This search asks which of 9 films with (110) faces has an ionisation energy of 4.541 eV, within 0.070 eV. We calculate the ionisation energy with PW91 in Quantum ESPRESSO, one candidate at a time. All structures use geometries that PBE relaxed beforehand. From earlier calculations, the band gap of every candidate is known:

\begin{tabular}{lrrr}
\hline
candidate & crystal structure & film & band gap (eV) \\
\hline
PbS(110) & rock salt & 8.5 Å & 1.38 \\
SiGe(110) & zinc blende & 11.9 Å, H-capped & 1.04 \\
GeSn(110) & zinc blende & 11.0 Å, H-capped & 0.27 \\
NbN(110) & I4\_1md & 5.1 Å & 0.15 \\
Cs2PtBr6(110) & – & 8 Å, Br at the surface & 1.66 \\
Li5Zn7In2P7(110) & – & 14 Å, In at the surface & 0.83 \\
LiZnP(110) & – & 14 Å, Li at the surface & 1.14 \\
MgSiN2(110) & I-42d & 6.5 Å & 2.33 \\
Cs2PtI2Br4(110) & – & 8 Å, I at the surface & 1.01 \\
\hline
\end{tabular}

Earlier results for films with (110) faces show that those with a larger band gap mostly have a higher ionisation energy. This guides the choice among the candidates. NbN(110) comes first and gives an ionisation energy of 3.042 eV. The result falls short of the target. We pick SiGe(110), with a larger band gap of 1.04 eV, and obtain 4.570 eV. The result falls within the tolerance of the target, so this crystal is the one sought, found after two runs.